### Selecting from crystals of space group P4/mmm by Young's modulus

Calculations with PBEsol in GPAW, done for one candidate at a time, are used to find which of 11 crystals of space group P4/mmm has a Young's modulus of 232.6 GPa, within 10.0 GPa.

Listed below is the mean nearest-neighbour distance for each candidate, as found in earlier calculations.

| candidate | mean nearest-neighbour distance (Å) |
|---|---|
| YScN2 | 2.33 |
| CaYAsS | 2.85 |
| K2LiInCl6 | 2.63 |
| HfNbCN | 2.23 |
| TiTaRu2 | 2.66 |
| Cs2LiInCl6 | 2.69 |
| Rb2LiInCl6 | 2.65 |
| CaTaNO2 | 2.15 |
| GeSnTe2 | 3.05 |
| TiRu2Mo | 2.62 |
| LiFePt2 | 2.62 |

For crystals of space group P4/mmm, earlier results point to a trend: a larger mean nearest-neighbour distance mostly comes with a lower Young's modulus. The choice of candidates follows it. For CaTaNO2, the first candidate, the result is 305.9 GPa. This is too high, so a crystal with a larger mean nearest-neighbour distance comes next: HfNbCN, whose mean nearest-neighbour distance is 2.23 Å. It gives 485.5 GPa. Against the rule of thumb, HfNbCN moved the result away from the target. Clearly the mean nearest-neighbour distance is not the only factor, and the search goes on. With the value above the target, TiTaRu2 is tried next for its larger mean nearest-neighbour distance of 2.66 Å. The result is 230.3 GPa. This is the crystal that was looked for, and the search ends here.